The target is a density of 7.197 g/cm³ ± 0.005 g/cm³ for GeSnBi4Te8 (Cm). The strain along [010] under uniaxial stress is varied, and each setting is evaluated with r2SCAN+D3(BJ) in VASP. Of all conceivable settings, runs are possible only at -1.5, 0, +1.5 and +3 %.

The first run, at 0 %, gave 7.262 g/cm³. It is known that stretching a crystal usually lowers its density. Because the current value is too high, +1.5 % was chosen next, and it yielded 7.230 g/cm³. A straight line through the last two runs reaches the target at about +3.0 %. The nearest available setting, +3 %, gave 7.200 g/cm³. With this result inside the tolerance, the search was concluded after three runs.